### Screening crystals of two elements by band gap

Calculations with WC in PySCF are used to find which of 11 crystals of two elements has a band gap of 0.48 eV, within 0.03 eV. They are made for one candidate at a time. The crystal structures had been relaxed beforehand with another method, r2SCAN.

For every candidate the mean atomic mass is already known, and the table below lists it.

| candidate | mean atomic mass (u) |
|---|---|
| TiAu (P4/nmm) | 122.42 |
| SiGe (I2_12_12_1) | 50.36 |
| Cs3As (Fm-3m) | 118.41 |
| TiCu (P4/nmm) | 55.71 |
| TiAg (P4/nmm) | 77.87 |
| Li3As (Fm-3m) | 23.94 |
| Ca2Ge (Pnma) | 50.93 |
| Si7Ge (P3m1) | 33.65 |
| SnS (Pnma) | 75.38 |
| AuPb2 (I4/mcm) | 203.79 |
| PtGe2 (I4/mmm) | 113.45 |

The choice is guided by what earlier results show for crystals of two elements: a higher mean atomic mass usually comes with a smaller band gap. Starting with SiGe, we find a band gap of 0.31 eV. The value falls short, so we pick Si7Ge, whose mean atomic mass is lower at 33.65 u. It yields 0.49 eV. This crystal is therefore the one we were looking for.